To find which of 11 crystals that contain germanium reaches a band gap of 6.94 eV within 0.20 eV, we ran GLLB-SC calculations in GPAW, one candidate at a time. The crystal structures had been relaxed with PBE before these calculations. For each candidate, the mean atomic mass was known beforehand:

| candidate | structure | mean atomic mass (u) |
|---|---|---|
| HfGeO3 | Amm2 | 59.82 |
| Si3Ge3N8 | R3 | 29.59 |
| Mg3ZnSi2Ge2N8 | P1 | 28.24 |
| Ge3Sn3N8 | R3 | 49.01 |
| SiGe | Pmna | 50.36 |
| GeSe | R3m | 75.80 |
| SiGeSn2C4 | P3m1 | 48.27 |
| SiGeO4 | P2_1 | 27.45 |
| Si2Ge | C2/m | 42.93 |
| SiGe3Sn2N8 | C2 | 42.53 |
| Zr2SiGeO8 | I-4 | 34.26 |

The choice followed earlier results for crystals that contain germanium, in which a higher mean atomic mass was mostly accompanied by a smaller band gap.

We started with SiGe3Sn2N8, which gave 2.34 eV.

Since the result was too low, we chose SiGeO4, with a lower mean atomic mass (27.45 u). Its result was 7.09 eV.

That matched the target of 6.94 eV, and no further crystals were checked.